Among 11 crystals that contain arsenic, which has an effective electron mass of 0.6 mₑ? We accept a deviation of 0.1 mₑ. The effective electron mass comes from r2SCAN calculations in the unnamed plane-wave code, one candidate at a time. The table below shows the minimum direct gap of each candidate, as found in earlier calculations.

```
candidate	structure	minimum direct gap (eV)
MgSiAsP	I2_12_12_1	1.559
MgBeSi2As4	I-4	1.476
AlGaInAs3	Imm2	0.965
Al6Sb3As2P	P31m	0.782
AlGa2In2As5	R3m	0.360
AgHgAsS3	Cc	1.574
In5As2P3	Imm2	0.568
LaMnAsO	P4/nmm	1.255
Al3InSb3As	R3m	1.099
Al3Ga3AsP5	P3m1	1.848
Ga2In4As3P3	P3m1	0.403
```

In crystals that contain arsenic, a larger minimum direct gap tends to come with a larger effective electron mass. Earlier results show this, and it steers the next pick.

The first calculation, for MgBeSi2As4, gives an effective electron mass of 0.4 mₑ. The result falls short of the target, so a larger minimum direct gap is needed. MgSiAsP has 1.559 eV and gives 0.3 mₑ. MgSiAsP breaks the rule, since its result moved away from the target. The minimum direct gap alone does not decide. We continue. Since the value is too low, the next candidate has a larger minimum direct gap. That is AgHgAsS3, with 1.574 eV. Its result is 0.6 mₑ. The target was 0.6 mₑ, and this crystal meets it. We stop after three runs.